### The net spin moment per atom of Mn2As (P4/nmm) as a function of thickness of a film with (100) faces, and where it hits the target

This search concerns Mn2As (P4/nmm): which thickness of a film with (100) faces gives a net spin moment per atom of 1.716 μB, within 0.006 μB? Each run is a PBEsol calculation in GPAW. Only the settings 3.6, 5.3, 7.1 and 8.9 Å are available, so the search is limited to these values.

First setting: 8.9 Å. Result: 1.701 μB. The value from the first run, made at the extreme setting, is too low. With only one direction left, we take 7.1 Å next. The result is 1.715 μB. That result is close enough to the target of 1.716 μB, and we stop after two runs.